The search concerns 14 crystals of space group Fmm2. The aim is to find one with an effective electron mass of 0.38 mₑ ± 0.04 mₑ, calculating the candidates one at a time with PBEsol in VASP.

Earlier calculations provide the following band gap for the candidates.

\begin{tabular}{lr}
\hline
candidate & band gap (eV) \\
\hline
Y3GeN3O2 & 2.269 \\
Cs2Ga2Br3Cl3 & 0.832 \\
Al2Ga5InSb2P6 & 0.620 \\
Al2B2PN3 & 0.498 \\
Cs2TeI3Cl3 & 1.584 \\
Cs2TeBr3Cl3 & 2.098 \\
Cs2MnH3F3 & 1.505 \\
HfSi2SnO8 & 3.474 \\
Al8SbAs4PN2 & 0.446 \\
Cs2AgAuBr5Cl & 0.424 \\
Ca12BiSb3P2O3 & 0.949 \\
ScAl3Ga4P8 & 1.496 \\
Al2In2AsP3 & 1.276 \\
Li4CuAgAu2O4 & 1.310 \\
\hline
\end{tabular}

Earlier results for crystals of space group Fmm2 show that those with a larger band gap mostly have a larger effective electron mass. This guides the choice. Starting with Ca12BiSb3P2O3, the result is 0.23 mₑ. The result falls short of the target. The next candidate should have a larger band gap, and Al2In2AsP3, at 1.276 eV, is chosen. It yields 0.31 mₑ. A linear estimate places the target at a band gap of about 1.562 eV. Among those not yet calculated, Cs2TeI3Cl3 comes closest with 1.584 eV. It yields 0.40 mₑ. This crystal fulfils the condition. The search ends after three runs.